### Matching a prescribed electron affinity within films with (110) faces

Calculations with revPBE in GPAW, carried out for one candidate at a time, are used to find which of 12 films with (110) faces has an electron affinity of 1.767 eV within 0.070 eV. The geometries used here come from an earlier relaxation with PBEsol.

Earlier calculations give the band gap of each candidate, as listed in the following table.

| candidate | crystal structure | film | band gap (eV) |
|---|---|---|---|
| ScInN2(110) | P4/mmm | 9.1 Å | 0.1 |
| PbSe(110) | rock salt | 8.6 Å | 1.1 |
| WSnTe2S2(110) | Imm2 | 5.4 Å | 0.5 |
| ZnSe(110) | – | 8 Å, Se at the surface | 2.1 |
| GaP(110) | zinc blende | 3.8 Å | 2.0 |
| NaCl(110) | rock salt | 4.0 Å | 4.6 |
| CdGeAs2(110) | – | 8 Å, As at the surface | 0.6 |
| NiS2(110) | Pa-3 | 3.9 Å | 0.2 |
| Zn2TeSe(110) | – | 8 Å, Te at the surface | 1.8 |
| Cd2Ge2BiAs3(110) | – | 8 Å, Bi at the surface | 0.4 |
| Zn2SeO(110) | – | 8 Å, O at the surface | 0.6 |
| AlN(110) | zinc blende | 10.8 Å | 2.7 |

In earlier work on films with (110) faces, crystals with a larger band gap were mostly found to have a smaller electron affinity. The search uses this tendency to select candidates.

WSnTe2S2(110) is taken first and gives 4.463 eV.

A result above the target calls for a crystal with a larger band gap. The next candidate, AlN(110) (2.7 eV), gives 2.793 eV.

By a linear estimate, the target corresponds to a band gap of about 4.1 eV. NaCl(110), whose band gap of 4.6 eV is nearest among the remaining candidates, yields 1.797 eV.

With its result inside the tolerance, this crystal is the one sought, and no further candidates are examined.